Goal: a formation energy of −0.12 eV/atom, within 0.03 eV/atom, among 14 crystals that contain platinum. One candidate per run, calculated with PBE in VASP 6.6.1. The volume per atom of every candidate is known from earlier calculations and is listed below.

| candidate | structure | volume per atom (Å³) |
|---|---|---|
| Fe2CoNi3Pt2 | C2/m | 12.5 |
| In2Pt | antifluorite | 22.6 |
| Tm2CrPtGe2 | Pmmn | 19.2 |
| Ti2CuPt | P4/mmm | 15.3 |
| Co3Cu6Pt3B5 | P-62m | 10.7 |
| Li8Fe3Pt3Si2 | R32 | 13.9 |
| Fe4Co2NiPt | C2/m | 12.1 |
| PdPtSiGe | Pmc2_1 | 16.0 |
| Ta4Al8Cu3Pt | Immm | 15.7 |
| DyY2Mn9Pt2 | C2/m | 16.1 |
| MgGaAgPt | F-43m | 16.6 |
| Ho3Ni2PtSi3 | P-62m | 17.3 |
| Cu2AgPt | R-3m | 14.5 |
| TiPtRuW | P4mm | 15.6 |

Within crystals that contain platinum, candidates with a larger volume per atom have mostly shown a lower formation energy in earlier results, which directs the selection. Run 1: PdPtSiGe, giving −0.52 eV/atom. This is too low, so the next candidate has a smaller volume per atom: Fe4Co2NiPt, with 12.1 Å³. It gives −0.05 eV/atom. The linear estimate from the last two results is a volume per atom of about 12.7 Å³. The closest candidate left is Fe2CoNi3Pt2, at 12.5 Å³, which gives −0.12 eV/atom. This crystal is the one sought, and the search ends.